The biaxial strain in the (0001) plane is sought at which the volume per atom of ScBO3 (R-3c) comes to 10.68 Å³ (tolerance 0.02 Å³). Method: MACE-MPA-0 in MACE. The search is restricted to the settings 0, +1.2, +2.4 and +3.6 %.

A first run at +1.2 % yields 10.44 Å³.

The value is too low. Since stretching a crystal usually gives it more volume, the next setting is +3.6 %, which gives 10.69 Å³.

The target of 10.68 Å³ is met within the tolerance, and the search stops here.

By interpolation, exactly 10.68 Å³ corresponds to about +3.50 %.